### Identifying a crystal among crystals that contain aluminium with a required volume per atom

This brief records a search among 9 crystals that contain aluminium for a volume per atom of 23.1 Å³ (tolerance 0.5 Å³). Each candidate is calculated in turn with UPET at the PET-MAD-S 1.6 level. Known values of mean atomic mass for the candidates are listed in the following table.

| candidate | structure | mean atomic mass (u) |
|---|---|---|
| RbLaAl2Ge2 | Pmm2 | 70.60 |
| AlAg | Pmma | 67.43 |
| AlGa4BiN6 | P3m1 | 49.91 |
| LiAlO2 | P4_12_12 | 16.48 |
| YAl2InN4 | P3m1 | 39.21 |
| Zn2AlAgS4 | I-42m | 49.23 |
| Al3GaPd4 | R3 | 72.04 |
| YAl2GaN4 | C2/m | 33.58 |
| AlPtMo6 | Pm-3 | 99.72 |

For crystals that contain aluminium, previous results indicate that the volume per atom is mostly larger where the mean atomic mass is higher. The choice of candidates is guided accordingly.

The search starts with LiAlO2, and the result is 10.4 Å³. Being too low, the last result points to a higher mean atomic mass. RbLaAl2Ge2, with 70.60 u, is calculated next and gives 26.0 Å³. Drawing a straight line through the last two points gives a mean atomic mass of approximately 60.54 u. Among the candidates not yet calculated, AlAg (67.43 u) is nearest, and it gives 16.4 Å³. For the target of 23.1 Å³, the mean atomic mass should lie between 67.43 u and 70.60 u, according to the results obtained and the rule applied throughout the search. No untried candidate falls within that window, and the search therefore ends here without a result. The closest value, 26.0 Å³, was found for RbLaAl2Ge2.